### Adjusting strain along [100] under uniaxial stress to reach a set band gap for SiO2 (rutile)

Runs with HSE06@PBE in GPAW 26.7.0 are used to locate the strain along [100] under uniaxial stress at which the band gap of SiO2 (rutile) equals 7.46 eV, within 0.02 eV. All structures had been relaxed with PBEsol prior to the calculations. Runs can be set up at -3, -1.5, 0, +1.5 and +3 %. Intermediate settings are not possible.

The first calculation, at 0 %, yields 7.52 eV. Too high. One run does not show which way to go, so a second run at −3 %: 7.74 eV. From a linear estimate through the last two points, the target lies at about +0.8 %. The nearest setting available is +1.5 %, which gives 7.45 eV. The target was 7.46 eV, and this result is within tolerance. Done.